Here is a search problem. For Ga3In3As4P2 (C222), at which share of Ga replaced by Al does the lattice parameter c come to 5.913 Å within 0.003 Å? The runs use MACE-MPA-0 in MACE. For this exercise, a calculation can be done at 0, 33.3, 66.7 and 100 %, but not in between or beyond these values.

The first run, at 100 %, gives 5.877 Å.

We began at one end of the range and got a value below the target. The search can only continue in one direction now. Trying 33.3 % gives 5.913 Å.

The result falls within the tolerance, so the search is finished after two runs.